# AlBP2 (P-3m1): setting the change in volume per atom by changing the pressure

For AlBP2 (P-3m1), the pressure is changed until the change in volume per atom is -7.196 %, within 0.200 %. All runs are done with PBE+D3(BJ) in VASP 6.6.1. Only the values 2, 4, 6 and 8 GPa can be sampled in the calculations.

The starting point is 4 GPa. It gives -8.938 %.

The result is below the target. A single run cannot show the direction, so the next run is at 6 GPa. It gives -10.450 %.

The last two runs, joined by a straight line, point to about 1.7 GPa. At 2 GPa, the nearest available setting, the result is -7.262 %.

The result is within the tolerance, so the search stops. In total we made three runs.

The table below lists all runs in the order in which they were made.

| pressure (GPa) | change in volume (%) |
|---|---|
| 4 | -8.938 |
| 6 | -10.450 |
| 2 | -7.262 |